Matching a wanted net spin moment per atom with one of the crystals of space group Cmmm

We look for a net spin moment per atom of 0.261 μB, within 0.060 μB, among 12 crystals of space group Cmmm, calculating one candidate at a time with PBEsol in GPAW 26.7.0. The structures themselves were relaxed with PBE, not with the method used for the values. The table below lists the density of states near the Fermi level of every candidate, taken from earlier calculations.

```
candidate,DOS within 0.2 eV of the Fermi level (states/eV per atom)
VWO4,0.497
Ga3Ru5,0.740
MnFe6Pt,1.048
TiRuO4,0.577
TaRuO4,0.583
CoNiCu2,1.256
Mn2AlB2,0.553
Fe5Pt2Ru,1.394
TiVO4,0.484
CoAg,1.150
Fe5Pt2Os,1.220
CrSnS4,0.494
```

For crystals of space group Cmmm, earlier results suggest that the net spin moment per atom is mostly larger when the density of states near the Fermi level is higher. We let this guide the search.

We start with TaRuO4. Its net spin moment per atom comes out as 0.149 μB.

Too low. We pick a crystal with a higher density of states near the Fermi level, Ga3Ru5 (0.740 states/eV per atom), and get 0.251 μB.

That matches 0.261 μB closely enough, and we have found our crystal.